# Screening crystals of four elements for a required band gap

This search covers 9 crystals of four elements. The goal is a band gap of 2.39 eV within 0.20 eV, and candidates are calculated one after another using GLLB-SC in GPAW 26.7.0. The structures used here were first relaxed with PBEsol. The tabulated values were then calculated on those fixed structures.

The mean atomic mass is already known for every candidate and is listed below.

| candidate | mean atomic mass (u) |
|---|---|
| AlGa2SbP2 (Imm2) | 58.36 |
| GeSnTeSe (R3m) | 99.48 |
| Zn6Te4SeS (C2) | 84.48 |
| BaSrHf2O6 (Fm-3m) | 67.79 |
| Mg2Cd2Te3Se (Fmm2) | 91.90 |
| ScAlGa2N4 (P-42m) | 33.43 |
| MgZnCd2F8 (Immm) | 38.87 |
| Na2In2GeS6 (Cc) | 49.15 |
| Cs4TiSnCl12 (P4/mmm) | 62.42 |

Among crystals of four elements, a higher mean atomic mass has mostly gone with a smaller band gap in earlier results, and this guides which candidate to try next.

The first candidate is Cs4TiSnCl12, and its band gap comes out at 4.12 eV. Since the value is too high, the next choice is Mg2Cd2Te3Se, whose mean atomic mass of 91.90 u is higher. It yields 2.65 eV. The last two results, joined by a straight line, indicate a mean atomic mass of about 97.11 u. The next candidate is therefore GeSnTeSe, whose mean atomic mass of 99.48 u is closest, and the calculation gives 0.38 eV. Based on the results so far and the rule used to guide the search, the crystal we want should have a mean atomic mass between 91.90 u and 99.48 u. None of the remaining untried candidates falls in that range. The closest result was that of Mg2Cd2Te3Se, at 2.65 eV.